# The band gap of LiInPI (R3m) as a function of pressure

The question is this. At which pressure does the band gap of LiInPI (R3m) reach 0.451 eV, within 0.009 eV? We answer it with calculations using PBEsol in VASP. Not every setting can be computed. The runs are limited to 0, 0.5, 1 and 2 GPa.

We start at 0 GPa. The result is 0.623 eV. The first setting tried was the outermost one available. The value it produced was too high. Only one direction is left open. The next run uses 1 GPa and returns 0.523 eV. Drawing a straight line through the last two results, we expect the target near 1.72 GPa. We run at 2 GPa, the closest setting available, and obtain 0.451 eV. This is within the tolerance of the target, so the search ends after three runs.